For SrZrTiPbO6 (Pmm2), I need the strain along [001] under uniaxial stress that brings the mean nearest-neighbour distance to 2.0622 Å, within 0.0007 Å. The runs use PET-MAD-S 1.6 in UPET 0.3.1. My choice is limited to -3, -1.5, 0, +1.5 and +3 %.

The first run, at 0 %, gives 2.0564 Å. The result is too low. With only one point I do not know which way to move, so I run -1.5 %: 2.0598 Å. Drawing a straight line through the last two results, I expect the target at about -2.6 %. At -3 %, the nearest setting, the result is 2.0625 Å. That meets the target of 2.0622 Å, and I end the search.